Question: which of 13 films with (11-20) faces has an ionisation energy of 5.707 eV, within 0.080 eV? The ionisation energy is calculated with PBEsol in Quantum ESPRESSO, one candidate at a time. The band gap of each candidate is known from earlier calculations. The table lists them.

```
candidate           crystal structure    film  band gap (eV)
AgInTe2(11-20)                   P3m1   9.1 Å            0.9
ZnCdSe2(11-20)                   P3m1   6.2 Å            1.9
Mg3ZnS4(11-20)                   R-3m   7.3 Å            1.7
Ge4SnTe4Se(11-20)                 R3m   8.4 Å            0.5
Al2In3As3P2(11-20)                R3m   8.3 Å            1.2
InTlS2(11-20)                    R-3m   7.7 Å            1.0
SrClF(11-20)                 P6_3/mmc   6.2 Å            4.8
TiO2(11-20)                    P6_222   9.5 Å            3.0
CaLiAlF6(11-20)                  P312  10.0 Å            6.3
MgCd4Te2Se3(11-20)                R3m   4.4 Å            2.1
MgGeSe3(11-20)                    R3c  13.2 Å            0.6
Ga3In2As5(11-20)                  R3m   4.1 Å            1.5
AlIn3N4(11-20)                   P3m1   3.4 Å            1.3
```

For films with (11-20) faces, band gap and ionisation energy mostly rise together: a larger band gap, a higher ionisation energy. This guides which candidate comes next.

The search starts with Mg3ZnS4(11-20). The result is 5.299 eV. Too low. Next is a crystal with a larger band gap, MgCd4Te2Se3(11-20) at 2.1 eV. Result: 5.675 eV. This is the one that was looked for, with the target of 5.707 eV met.